We have 12 crystals of four elements to choose from. We want one with a band gap of 4.5 eV, give or take 0.2 eV. Each candidate is calculated in turn with RPBE in Quantum ESPRESSO 7.5. The structures used here come from an earlier relaxation with PBEsol. Each candidate comes with a known mean atomic mass, listed here:

| candidate | structure | mean atomic mass (u) |
|---|---|---|
| Ti2VW2N5 | I4mm | 58.4 |
| Li2H2SeO5 | P2_1 | 17.5 |
| Ti2FeSe2S2 | C2/m | 53.4 |
| Sr3HfTi2O9 | Cmmm | 45.4 |
| HfTi2GeO8 | C222 | 39.6 |
| YScAlN3 | Imm2 | 33.8 |
| Ba2ZrSnSe6 | P4/mmm | 95.8 |
| Al2NiCu2Rh3 | Fmm2 | 68.6 |
| Y2ScInN4 | R3m | 49.2 |
| Rb2Ca2BrCl5 | Cmmm | 50.8 |
| GaIn3As2N2 | Pm | 74.0 |
| RbLuMg4Sb4 | P2/m | 84.5 |

Earlier results for crystals of four elements link the two properties the opposite way: a higher mean atomic mass mostly comes with a smaller band gap. This holds for crystals of four elements, and we use it to guide the choice.

First up is Y2ScInN4, with a band gap of 0.9 eV. The result is too low. We move to a lower mean atomic mass and take Li2H2SeO5 (17.5 u). It gives 4.4 eV. The search is over after two runs: this crystal is the one we were looking for.